There are 12 crystals that contain lead to choose from. The target is a maximum zone-centre phonon frequency without LO shift of 534.67 cm⁻¹, with a tolerance of 20.00 cm⁻¹. The candidates are calculated one after another with SevenNet-l3i5 in SevenNet 0.13.0. We begin with known values. The following table gives the volume per atom of each candidate from earlier calculations.

\begin{tabular}{lrr}
\hline
candidate & structure & volume per atom (Å³) \\
\hline
ZrSnPb2O6 & I4mm & 14.69 \\
SrHf2PbO6 & I-42m & 14.05 \\
NbAlPb2O6 & Fm-3m & 12.52 \\
SnPbBi2O6 & R-3 & 16.95 \\
SrCaPb2O6 & P4/mmm & 15.59 \\
CsPbBrCl2 & P4/mmm & 39.61 \\
SrHfTiPbO6 & Pmm2 & 13.64 \\
LaSn2PbO6 & R32 & 14.62 \\
HfNbPb2O6 & P4/mmm & 14.17 \\
In2Pb3O5F2 & I4/mmm & 16.46 \\
AlCuPbAs2 & Pmmm & 26.16 \\
GePb3O5 & I4/mcm & 15.94 \\
\hline
\end{tabular}

Earlier results for crystals that contain lead show a trend. Those with a larger volume per atom mostly have a lower maximum zone-centre phonon frequency without LO shift. We use this to guide the choice.

The first candidate is SrCaPb2O6. Its maximum zone-centre phonon frequency without LO shift comes out as 627.53 cm⁻¹. The last result is above the target. So I looked for a larger volume per atom. SnPbBi2O6 has a volume per atom of 16.95 Å³ and gives 542.18 cm⁻¹. The result lies within the tolerance. This crystal is the answer, found after two runs.